This record addresses the following question: which of 13 crystals of four elements has a maximum zone-centre phonon frequency without LO shift of 759.30 cm⁻¹, within 20.00 cm⁻¹? The maximum zone-centre phonon frequency without LO shift is calculated for one candidate at a time with r2SCAN+D3(BJ) in the unnamed code.

Earlier calculations give the following values of volume per atom for the candidates.

```
candidate          volume per atom (Å³)
YBiS2O (P4/nmm)                   21.19
La2SeCl2F2 (R-3m)                 22.59
As4Te4SeS (P2/m)                  26.01
MgCu2SiS4 (I-42m)                 18.27
WMoSe2S2 (Cm)                     19.10
ScSbTeSe2 (R3m)                   27.12
W2Mo2Se3S5 (P3m1)                 18.85
YScGaN3 (P3m1)                    11.63
Sr2ScTaO6 (C2/c)                  12.98
NaScZn4N4 (P2/m)                  11.16
Ba2LaSbO6 (Fm-3m)                 16.13
LuYAl2O6 (Imm2)                    9.92
ZrSnSe2S2 (P3m1)                  24.34
```

The choice of candidate is guided by earlier results for crystals of four elements: where the volume per atom is larger, the maximum zone-centre phonon frequency without LO shift is mostly lower.

YBiS2O is taken first. Its maximum zone-centre phonon frequency without LO shift comes out as 531.73 cm⁻¹.

This result is too low. A crystal with a smaller volume per atom is therefore next. This is Ba2LaSbO6, with a volume per atom of 16.13 Å³. It gives 760.20 cm⁻¹.

As the result falls within the tolerance, this crystal is the one the search was for.